Searching crystals of the CdI2 type for a target density

Task: among 10 crystals of the CdI2 type, find one whose density is 13.423 g/cm³, within 0.400 g/cm³. Candidates are computed one after another. We use HSEsol in the unnamed plane-wave code.

For every candidate, the mean atomic mass is already known. It is listed below.

| candidate | mean atomic mass (u) |
|---|---|
| Hf2N | 124 |
| Ta2C | 125 |
| V2C | 38 |
| Zr2C | 65 |
| Zr2N | 65 |
| Ti2N | 37 |
| Ti2C | 36 |
| BaSi2 | 64 |
| Hf2C | 123 |
| Mo2C | 68 |

The choice rests on earlier results for crystals of the CdI2 type. There, a higher mean atomic mass mostly comes with a higher density.

The first calculation is for Zr2C. It yields 6.343 g/cm³.

The value falls short of the target. We pick a higher mean atomic mass. Ta2C has 125 u and yields 15.312 g/cm³.

The value is too high. We choose Hf2N, whose mean atomic mass is lower, at 124 u. It returns 13.477 g/cm³.

The result meets 13.423 g/cm³. So this crystal is the answer.